Among 11 crystals that contain molybdenum, the one with a density of 6.91 g/cm³, within 0.20 g/cm³, is sought. The density is calculated for one candidate at a time, with PET-OMat-S in UPET. The candidates are listed below, with their known mean atomic mass.

```
candidate  structure  mean atomic mass (u)
NiRuMo6         Pm-3                 91.93
HfMo2Si2      I4/mmm                 85.31
HfMo2N          Cmmm                 96.10
TaMoSi3Ge       Amm2                 72.30
CoNiCuMo       I-4m2                 69.28
TiMoH             Cm                 48.27
Ti2MoSi6        C222                 40.02
Ti2NbMoC4        R3m                 41.58
NiMoSiGe        Pmm2                 63.84
TiMoCS         P-6m2                 46.97
NbMoN2        P4/mmm                 54.22
```

For crystals that contain molybdenum, earlier results indicate that mean atomic mass and density mostly rise together. The candidates are chosen with this in mind. The search begins with TaMoSi3Ge. It gives 8.24 g/cm³. Too high a value is found. Next comes NbMoN2, whose mean atomic mass is lower, at 54.22 u. The result is 8.48 g/cm³. The result for NbMoN2 does not follow the rule of thumb. It is further from the target. More than the mean atomic mass must matter. The search continues. With the result above the target, Ti2MoSi6 is calculated next, as its mean atomic mass of 40.02 u is lower. This yields 4.79 g/cm³. From a straight line through the last two results, about 48.18 u is expected for the mean atomic mass. TiMoH is nearest among those left, with 48.27 u. It gives 6.98 g/cm³. This is the crystal that was looked for, and the search ends.